Objective: an effective electron mass of 0.568 mₑ ± 0.030 mₑ among 9 crystals that contain oxygen. Method: PBEsol in Quantum ESPRESSO, one candidate per run. Starting point: minimum direct gap per candidate, from earlier calculations.

<table>
<tr><th>candidate</th><th>structure</th><th>minimum direct gap (eV)</th></tr>
<tr><td>ScTaO4</td><td>P2_1</td><td>3.19</td></tr>
<tr><td>La2Zr2O7</td><td>Fd-3m</td><td>3.87</td></tr>
<tr><td>SnSiO4</td><td>I4_1/amd</td><td>2.26</td></tr>
<tr><td>SrTi2GeO6</td><td>P4/mmm</td><td>2.18</td></tr>
<tr><td>KGaO2</td><td>R-3m</td><td>3.41</td></tr>
<tr><td>Li8TiSnO8</td><td>Amm2</td><td>3.43</td></tr>
<tr><td>SbAsO4</td><td>I4_1/a</td><td>2.39</td></tr>
<tr><td>TiO2</td><td>P3_121</td><td>3.52</td></tr>
<tr><td>InSbOF5</td><td>C2/m</td><td>1.05</td></tr>
</table>

Guiding rule, from earlier results for crystals that contain oxygen: the minimum direct gap and the effective electron mass mostly rise together, so a larger minimum direct gap points to a larger effective electron mass.

Run 1: Li8TiSnO8, 0.739 mₑ.

The result is too high. ScTaO4, with a smaller minimum direct gap (3.19 eV), follows and gives 1.944 mₑ.

The value for ScTaO4 went the wrong way, which shows that minimum direct gap is not all that counts. The search proceeds. Since the result is above target, SrTi2GeO6 is chosen for its smaller minimum direct gap of 2.18 eV. It gives 0.573 mₑ.

That matches the target of 0.568 mₑ, so this crystal is the one sought. The search is complete after three runs.